The aim here is to find the thickness of a film with (110) faces at which the density of states near the Fermi level of CuTe (rock salt) equals 0.470 states/eV per atom to within 0.030 states/eV per atom. The calculations use LDA as implemented in Quantum ESPRESSO 7.5. All calculations start from structures relaxed beforehand with PBEsol. Calculations are available only at 3.8, 5.7, 7.6 and 9.5 Å.

The first run, at 7.6 Å, gives 0.624 states/eV per atom.

The value exceeds the target, but one run alone does not reveal the direction to go. A second run at 5.7 Å gives 0.741 states/eV per atom.

Since the step took the result further from the target, the next run goes the opposite way, to 9.5 Å. The result is 0.470 states/eV per atom.

This satisfies the tolerance around the target 0.470 states/eV per atom, and the search concludes after three runs.